## Selecting among crystals that contain chromium a crystal with a chosen maximum atomic spin moment

In this example we ask which of 8 crystals that contain chromium has a maximum atomic spin moment of 2.765 μB, within 0.030 μB. The maximum atomic spin moment is calculated for one candidate at a time, using optB88-vdW in SIESTA.

For each candidate, the volume per atom is known from earlier calculations and is shown below.

```
candidate   structure  volume per atom (Å³)
HfTiCr2N4        P2/m                   9.8
BaCr2As2       I4/mmm                  21.8
CrPI            P-6m2                  25.6
VCrSe2S2         P3m1                  18.8
CrPt3      Cu3Au type                  15.1
CrMoN2           R-3m                   9.7
Ta5CrC6          C2/m                  11.0
CrTe2           P-3m1                  26.9
```

Within crystals that contain chromium, earlier results show that the maximum atomic spin moment is mostly larger when the volume per atom is larger. This observation guides the choice that follows.

1. A first calculation is made for Ta5CrC6. The result is 2.123 μB.
2. Since the value is too low, the next candidate should have a larger volume per atom. We take CrPt3 (15.1 Å³) and find 2.786 μB.

This crystal therefore meets the target of 2.765 μB, and the search is complete. It took two runs.